Among 12 crystals of four elements, we search for an elastic constant C44 of 28.2 GPa, with a tolerance of 3.0 GPa. The elastic constant C44 is calculated for one candidate after another, with MACE-MPA-0 in MACE.

For each candidate, the volume per atom is already known from earlier calculations. The table shows these values.

```
candidate    structure  volume per atom (Å³)
KRu2BiO6        P4/mmm                 12.63
NbCo6Si3Ge3       P6mm                 12.42
BaSc2Si2O8       P-3c1                 17.13
TiNbSiC            R3m                 13.70
LiLu4AlTe8       F-43m                 33.14
HfNbAl4C5          R3m                 11.71
LiCuIr2O6           R3                 10.27
Si2GeSnC2         P3m1                 15.79
Mn2FeC6N6        P-31m                 13.59
Zn4HgSeS4          R3m                 22.19
NaLaTi2O6       P4/mmm                 11.96
HfTiMoN3          I4mm                 10.72
```

I used a trend from earlier results for crystals of four elements. In these, a larger volume per atom mostly comes with a lower elastic constant C44. First we calculate NaLaTi2O6. It gives 86.5 GPa. That value is too high. We move to a larger volume per atom and take Zn4HgSeS4, whose volume per atom is 22.19 Å³. The result is 22.8 GPa. The value is too low, so the next crystal needs a smaller volume per atom. We try BaSc2Si2O8 (17.13 Å³) and get 21.7 GPa. For BaSc2Si2O8, the result went the wrong way. The rule of thumb does not hold here. The volume per atom alone does not decide the result. The search goes on. Since the result is too low, we look for a smaller volume per atom. TiNbSiC has 13.70 Å³. Its result is 64.2 GPa. Fitting a straight line to the last two results, we expect the target at a volume per atom of about 16.61 Å³. The best match left is Si2GeSnC2, with 15.79 Å³. This gives 26.4 GPa. This is within the tolerance. So this crystal is the one, found after five runs.